Using LDA in the unnamed plane-wave code, we looked for the uniaxial strain along z at which the volume per atom of GaN (zinc blende) equals 10.94 Å³ to within 0.02 Å³. The settings open to us are -3, -2.5, -2, -1.5, -1, 0, +1, +1.5, +2.5 and +3 %, and no runs are possible in between.

Starting from 0 %, the result is 11.06 Å³. Our current value is too high. Physics points the way here: stretching a crystal usually gives it more volume. Following that, we moved to -2 % and obtained 10.83 Å³. A straight line through the last two runs reaches the target at about -1.04 %. The nearest available setting is -1 %, and it gives 10.94 Å³. That is close enough to the target of 10.94 Å³, and no further runs are needed.

The runs discussed so far are summarised below, from first to last.

| strain (%) | volume per atom (Å³) |
|---|---|
| 0 | 11.06 |
| -2 | 10.83 |
| -1 | 10.94 |